There are 15 crystals that contain hafnium to choose from, and the target is a maximum zone-centre phonon frequency without LO shift of 381.8 cm⁻¹, within 20.0 cm⁻¹. Each candidate gets its own SevenNet-l3i5+D3(BJ) calculation in SevenNet. Already on hand for all candidates is the mean atomic mass, given below.

```
candidate    structure  mean atomic mass (u)
Ba7CaHf8O24      Pm-3m                  70.3
Mg2HfTiO6           R3                  37.1
ZrHfO4            Cmmm                  55.6
HfSeS             P3m1                  96.5
ZrHfGe2O8          I-4                  45.2
HfSnSe3S          P3m1                  94.4
SrCaHf2O6       P4/mmm                  58.1
HfTi2Pb3O9          Cm                  69.3
Zr3HfO8           Immm                  48.3
HfPtS4            P2/m                  83.6
Zr3HfS8          P-4m2                  59.1
HfGe5N8            I-4                  46.7
HfCd4SiO8         P2/m                  56.0
HfSeS           P2_1/m                  96.5
Ba2Hf7S16          R-3                  81.5
```

Guided by earlier results for crystals that contain hafnium, the search relies on the finding that those with a higher mean atomic mass mostly show a lower maximum zone-centre phonon frequency without LO shift. A calculation for HfTi2Pb3O9 opens the search and yields 793.5 cm⁻¹. Above the target, then. Next in line is HfSeS (P3m1), chosen for its higher mean atomic mass of 96.5 u, and it gives 318.7 cm⁻¹. Joining the last two results with a straight line points to a mean atomic mass of roughly 92.9 u. That makes HfSnSe3S, with 94.4 u, the next choice. It returns 305.9 cm⁻¹. The result for HfSnSe3S moved away from the target, against the rule of thumb, so mean atomic mass is not all that counts. The search goes on. To bring the value up, a crystal with a lower mean atomic mass is chosen: HfPtS4, at 83.6 u. It gives 334.4 cm⁻¹. A linear estimate aims at a mean atomic mass of about 65.6 u, and Ba7CaHf8O24, at 70.3 u, is the nearest candidate remaining. It gives 817.5 cm⁻¹. The last two points suggest, along a straight line, a mean atomic mass near 82.3 u. Among those left, Ba2Hf7S16 is closest at 81.5 u, and its result is 393.3 cm⁻¹. This crystal fits, and the search ends here.